**Finding a crystal with a chosen mean nearest-neighbour distance among crystals of space group R-3m**

Here 9 crystals of space group R-3m are checked one at a time for a mean nearest-neighbour distance of 2.18 Å, to within 0.02 Å, using PET-OMat-S+D3(BJ) in UPET 0.3.1. The table below gives the mean atomic mass of each candidate, which is known beforehand.

| candidate | mean atomic mass (u) |
|---|---|
| NaTaN2 | 58 |
| Sc2Se3 | 65 |
| La2Se3 | 103 |
| ZrIN | 77 |
| Sc3Ga2N5 | 34 |
| ZrNCl | 47 |
| MgPbN2 | 65 |
| Bi2S3 | 103 |
| Y2Se3 | 83 |

Among crystals of space group R-3m, a higher mean atomic mass has mostly gone with a larger mean nearest-neighbour distance in earlier results. That guides the choice here.

We start with Bi2S3 and get 2.78 Å. The last result sits above the target. Next comes NaTaN2, with its lower mean atomic mass of 58 u, and it gives 2.20 Å. This crystal meets the target, and we stop.